We search for the strain along [0001] under uniaxial stress that brings the minimum optical phonon frequency of Al2Ni (CdI2 type) to 172.6 cm⁻¹. The tolerance is 0.8 cm⁻¹. All runs use PBEsol in VASP. Calculations can be done for -2.4, -1.6, -0.8 and 0 % and for no other setting.

The first run, at 0 %, gives 171.1 cm⁻¹. The first run sat at the edge of the available settings. Its value came out too low. All remaining candidates lie on one side, and −1.6 % is next. It yields 179.2 cm⁻¹. The results at −1.6 % and 0 % bracket the target. So we try −0.8 %, which lies between them. The result is 175.2 cm⁻¹. The search ends without a match. Settings −0.8 % and 0 % are neighbours, and 172.6 cm⁻¹ falls between their results. Neither lies within the tolerance. Closest is 0 %, which gives 171.1 cm⁻¹. Interpolating between the two results gives about −0.29 %.

The table below lists all runs in the order they were made.

```json
[
  {"strain (%)": 0, "min. optical phonon at Γ (cm⁻¹)": 171.1},
  {"strain (%)": -1.6, "min. optical phonon at Γ (cm⁻¹)": 179.2},
  {"strain (%)": -0.8, "min. optical phonon at Γ (cm⁻¹)": 175.2}
]
```